We go through 15 crystals of space group Im-3 one at a time, computing the formation energy with PBE in VASP, until one lands within 0.02 eV/atom of 0.11 eV/atom. The table lists the volume per atom of every candidate, taken from earlier calculations.

| candidate | volume per atom (Å³) |
|---|---|
| LaRu4Sb12 | 24.3 |
| CaV4Sb12 | 26.3 |
| TbFe4Sb12 | 22.7 |
| NaFe4Sb12 | 22.9 |
| LaCo4Sb12 | 23.0 |
| SmFe4P12 | 13.9 |
| Sm12Mn6Hg | 25.6 |
| YMn4As12 | 17.9 |
| CoP3 | 14.4 |
| LaRu4P12 | 15.7 |
| BaFe4Sb12 | 23.3 |
| Lu12InNi6 | 22.3 |
| CaFe4Sb12 | 22.9 |
| LaRu4As12 | 18.7 |
| HoCo4Sn12 | 23.1 |

Within crystals of space group Im-3, earlier results show that a larger volume per atom mostly means a higher formation energy. The search relies on this rule for these crystals only.

1. We begin the search at CoP3, which yields −0.53 eV/atom.
2. That is too low, so we move to a crystal with a larger volume per atom: Sm12Mn6Hg, at 25.6 Å³. It gives 0.10 eV/atom.

The result meets the target of 0.11 eV/atom, so this crystal is the answer.